This page tracks a search for the strain along [110] under uniaxial stress that brings the volume per atom of CsCdF3 (cubic perovskite) to 17.640 Å³ within 0.010 Å³, with each run done in UPET at the PET-MAD-S 1.6+D3(BJ) level. Because runs can only be done at -2, -1, 0, +1 and +2 %, the question has to be settled at one of these settings.

A first run at 0 % comes out at 17.699 Å³. Our current value is too high. Physics points the way here: stretching a crystal usually gives it more volume. Following that, we moved to -2 % and obtained 17.577 Å³. A linear estimate based on the last two runs suggests about -1.0 %, so the next run is at -1 %, which comes out at 17.636 Å³. That is close enough to the target of 17.640 Å³, and no further runs are needed.